## Going through crystals that contain arsenic to hit a chosen effective electron mass

Which of these 9 crystals that contain arsenic has an effective electron mass of 0.114 mₑ, within 0.010 mₑ? We find out by calculating effective electron mass for one candidate after another with r2SCAN+D4 in the unnamed code. For each candidate, the band gap is already known from earlier calculations, as shown in the table.

| candidate | band gap (eV) |
|---|---|
| CaMg2As2 (P-3m1) | 1.66 |
| GaIn2As2P (Cm) | 0.64 |
| Al5As2P3 (R3m) | 1.69 |
| AlIn2AsP2 (P3m1) | 1.17 |
| Al4SbAs2P (R3m) | 0.72 |
| Al4SbAs3 (Cm) | 1.56 |
| In3AsP2 (I-4m2) | 0.74 |
| Ga2AsP (P2_1/m) | 0.69 |
| AsH4F (P6_3mc) | 5.65 |

Here's a helpful pattern: among crystals that contain arsenic, the band gap and the effective electron mass tend to rise together. A larger band gap mostly means a larger effective electron mass.

Our first calculation is for Al4SbAs3, and it gives 0.247 mₑ. The value being too high, the search turns to Ga2AsP, which has a smaller band gap (0.69 eV). Its calculated value is 0.217 mₑ. Since the result is above the target, we pick GaIn2As2P with its smaller band gap of 0.64 eV. That gives 0.046 mₑ. So here's where we ended up after three runs. Going by the results and the rule we searched with, the crystal we want should have a band gap between 0.64 eV and 0.69 eV. None of the candidates we haven't tried falls in that window, though. The closest we got was GaIn2As2P, at 0.046 mₑ.